# Searching crystals of space group R-3m that contain iodine for a given volume per atom

So we have 15 crystals of space group R-3m that contain iodine to pick from. Target volume per atom: 27.8 Å³, tolerance 0.5 Å³. Calculations are rev-vdW-DF2 in VASP, one crystal at a time.

For each candidate we already know the mean atomic mass. Here it is:

| candidate | mean atomic mass (u) |
|---|---|
| BaGeI2F2 | 83.6 |
| MgPbI4 | 123.2 |
| GeSnI2F2 | 80.5 |
| GeBi2P2I2 | 115.2 |
| La2GeI2 | 120.8 |
| IN2O | 42.7 |
| Bi2TeI | 168.1 |
| MnBi2P2I2 | 112.7 |
| GeBi2As2I2 | 127.7 |
| SrMgI4 | 103.3 |
| GePbI2F2 | 95.3 |
| CoI2 | 104.2 |
| GePbI2Br2 | 115.6 |
| SrGeI2F2 | 75.3 |
| GePbI2Cl2 | 100.8 |

In crystals of space group R-3m that contain iodine, earlier results link the two. A higher mean atomic mass mostly means a larger volume per atom. We let that steer the choice. Let's begin with GeSnI2F2. We get 25.1 Å³. The value is too low, so we move to a higher mean atomic mass. We take GePbI2F2 (95.3 u) and get 25.7 Å³. That's below the target. We go for a higher mean atomic mass: CoI2, with 104.2 u. Result: 26.7 Å³. From the last two points, a straight line gives a mean atomic mass of roughly 114.0 u. GeBi2P2I2 is closest among the rest, at 115.2 u. We get 28.6 Å³. Linear estimate: a mean atomic mass of about 110.6 u. Closest remaining: MnBi2P2I2, at 112.7 u. Value: 27.7 Å³. This crystal fits. The search ends here.